A search over pressure for a chosen volume per atom of B3AsP2 (Pmm2)

For B3AsP2 (Pmm2), the question was at which pressure its volume per atom would equal 12.1 Å³, to within 0.1 Å³. Runs with PET-OMat-S in UPET were made to answer it. Only the settings 0, 4, 8 and 16 GPa were available for the runs.

The search began at 0 GPa, which gave 12.5 Å³.

Because pressure lowers the volume per atom, and the value obtained so far was too high, the appropriate next setting was 4 GPa. It gave 12.1 Å³.

This met the target within the tolerance, which concluded the search.